**Matching a wanted effective hole mass among crystals that contain yttrium**

Which of 14 crystals that contain yttrium has an effective hole mass of 0.60 mₑ, within 0.06 mₑ? I calculated the effective hole mass with PBEsol in VASP, one candidate at a time. For each candidate, the band gap is known from earlier calculations. Here are the values.

| candidate | band gap (eV) |
|---|---|
| RbYBr2Cl2 (R3m) | 4.02 |
| La2YAlO6 (P2_1) | 4.03 |
| YAl2N3 (Cmc2_1) | 2.18 |
| Y3SbO6 (R3) | 2.99 |
| CsYO2 (P6_3/mmc) | 2.77 |
| Y2ScInN4 (Cm) | 0.89 |
| Y2InN3 (I4/mmm) | 0.67 |
| Na3CaYS4 (P-43m) | 2.98 |
| Y4Hf3TiO14 (R-3m) | 2.93 |
| Y3Sc2In3N8 (Cm) | 1.09 |
| LaYBe2O5 (Cc) | 4.45 |
| YSc2InN4 (R-3m) | 0.64 |
| YAl2In2N5 (I-4m2) | 0.90 |
| NaYBr2Cl2 (R3m) | 3.78 |

To pick the next candidate, I leaned on a pattern seen in earlier results for crystals that contain yttrium: where the band gap is larger, the effective hole mass is mostly larger as well. I began with La2YAlO6 and got 1.81 mₑ. The value is too high, so the next candidate has a smaller band gap: YAl2In2N5, at 0.90 eV, giving 0.75 mₑ. Since the value is too high, I chose YSc2InN4, with a band gap of 0.64 eV, which is smaller. The result is 0.40 mₑ. Drawing a straight line through the last two results, I expect the target near a band gap of 0.79 eV. The closest candidate left is Y2ScInN4, at 0.89 eV, which gives 0.56 mₑ. This is the crystal I was looking for, and the search ends after four runs.